This search covers 9 crystals that contain germanium and targets a minimum direct gap of 0.405 eV within 0.040 eV. The minimum direct gap is calculated for each candidate in turn, with r2SCAN in VASP. All structures had been relaxed with r2SCAN+rVV10 before these calculations.

We list the known mean atomic mass for each candidate here.

| candidate | structure | mean atomic mass (u) |
|---|---|---|
| Sc2GeTe4 | I-4m2 | 96 |
| GeSiC2 | R3m | 31 |
| GaGeTe3 | P-31m | 105 |
| ScGeBiTe4 | R3m | 120 |
| GeBi2Te4 | R-3m | 143 |
| SiGe3 | Imm2 | 61 |
| Lu2Ge2O5 | P-3m1 | 64 |
| Ge3Sn5O8 | P4mm | 59 |
| Mg3GeO4 | Cm | 26 |

We are guided by a trend from earlier results for crystals that contain germanium: a higher mean atomic mass mostly comes with a smaller minimum direct gap. The first result, for Lu2Ge2O5, is 1.012 eV. To bring the value down, the search moves to a higher mean atomic mass and takes GaGeTe3 (105 u), which gives 0.441 eV. This crystal is the one we were looking for, and the search ends here after two runs.